## Target lattice parameter a of Ag2I3 (R-3c): scan over pressure

Calculations with r2SCAN in the unnamed plane-wave code were run for Ag2I3 (R-3c) to find the pressure giving a lattice parameter a of 7.413 Å, within 0.010 Å. Runs were limited to 0, 1.5, 3 and 4.5 GPa, and the answer was sought among these settings only.

The first run, at 1.5 GPa, gave 7.302 Å. Because pressure usually shortens the lattice parameters, a value that was too low pointed towards 0 GPa. The run at 0 GPa gave 7.409 Å. This was within the tolerance, and the search ended there.